Our task is to find a crystal. It should have an effective electron mass of 0.40 mₑ, within 0.01 mₑ. The candidates are 8 crystals of space group R3 that contain oxygen, and we calculate them one by one with r2SCAN in the unnamed code. All structures had been relaxed in advance. That relaxation used PBE, a different method. Before we start, let us look at what is known. Earlier calculations provide the band gap of each candidate. The table lists them.

| candidate | band gap (eV) |
|---|---|
| Mg4Ti2SiGeO12 | 3.71 |
| GdGa3O6 | 3.08 |
| AlGa3In4O12 | 2.36 |
| MgZnSiGeO6 | 4.08 |
| AlInO3 | 2.93 |
| LuAl3O6 | 5.66 |
| Al3GaIn4O12 | 2.77 |
| HfZn2SnO6 | 3.11 |

We can use earlier results for crystals of space group R3 that contain oxygen. In these, a larger band gap usually comes with a larger effective electron mass. So the band gap helps us choose.

First we calculate AlInO3. The result is 0.29 mₑ.

This result is too low. So we pick a crystal with a larger band gap. We choose HfZn2SnO6, whose band gap is 3.11 eV. It gives 0.30 mₑ.

The result is below what we want. We turn to MgZnSiGeO6, which has a larger band gap of 4.08 eV. Its calculation gives 0.34 mₑ.

A straight line through the last two results puts the target at a band gap of about 5.53 eV. Of the remaining candidates, LuAl3O6 comes nearest (5.66 eV), and it gives 0.40 mₑ.

This crystal is the one we wanted. The search ends after four runs.